### Search among crystals of space group I-42d for a wanted minimum direct gap

Aim: among 9 crystals of space group I-42d, find one with a minimum direct gap of 2.359 eV, within 0.070 eV. Candidates are calculated one by one with PBE in GPAW 26.7.0. All structures had been relaxed with PBEsol prior to the calculations. Each candidate's mean atomic mass is already available:

| candidate | mean atomic mass (u) |
|---|---|
| ZnBeO2 | 27 |
| AlCuSe2 | 62 |
| MgSiN2 | 20 |
| LiAlTe2 | 72 |
| ZnSiAs2 | 61 |
| ScInN2 | 47 |
| RbInS2 | 66 |
| AlCuTe2 | 86 |
| AlAgTe2 | 98 |

For crystals of space group I-42d, mean atomic mass and minimum direct gap have mostly moved in opposite directions in earlier results: a higher mean atomic mass, a smaller minimum direct gap. Candidates are picked accordingly.

First candidate: ZnSiAs2, with a minimum direct gap of 1.173 eV. Since the value is below the target, ZnBeO2 follows, with its lower mean atomic mass of 27 u. It gives 2.793 eV. The result is too high. The next candidate is ScInN2, with a higher mean atomic mass of 47 u. It gives 2.366 eV. This crystal meets the target within tolerance, found after three runs. End of search.